# Adjusting biaxial strain in the (001) plane in LaSF (P4/nmm) until the minimum direct gap matches the target

Target for LaSF (P4/nmm): a minimum direct gap of 2.17 eV, within 0.01 eV. I change the biaxial strain in the (001) plane and calculate each setting with HSE06 in PySCF. The crystal structures had been relaxed with PBEsol before these calculations. I can only run the calculations at -0.5, 0, +0.5 and +1 %.

At 0 % the result is 2.20 eV.

The value is above the target. To find out which way to move, I ran -0.5 %, which gives 2.15 eV. The search ends here. 2.17 eV lies between what -0.5 % and 0 % give, and there is nothing available between them. Both results are outside tolerance. Closest: -0.5 %, 2.15 eV. Linear estimate for the target: about -0.30 %.